Among 10 crystals of space group Pm, I wanted one with a minimum direct gap of 2.734 eV, to within 0.200 eV. The minimum direct gap was calculated with LAK in VASP for one candidate at a time. The crystal structures were relaxed with PBEsol before these calculations. This table gives the mean atomic mass of each candidate, known before the search.

```
candidate   mean atomic mass (u)
Ge2SiN4                     32.8
Si2GeN4                     26.4
Lu3AlO6                     64.8
YSc2AlN4                    32.7
Al4Ga3InN8                  34.0
In6SbAsP4                   84.1
YAl4Ga3N8                   32.4
TaNbO5                      50.6
AlB3N4                      14.4
CuSbS2O8                    31.5
```

The choice follows a trend seen earlier among crystals of space group Pm, where a higher mean atomic mass mostly goes with a smaller minimum direct gap.

I began with YAl4Ga3N8 and got 3.497 eV. To bring the value down I chose TaNbO5, with a higher mean atomic mass (50.6 u). It gives 3.022 eV. The linear estimate from the last two points gives a mean atomic mass of about 61.6 u. Of the remaining crystals, Lu3AlO6 comes closest at 64.8 u, with 2.757 eV. That matches the target of 2.734 eV within the tolerance, so this crystal is the one, found after three runs.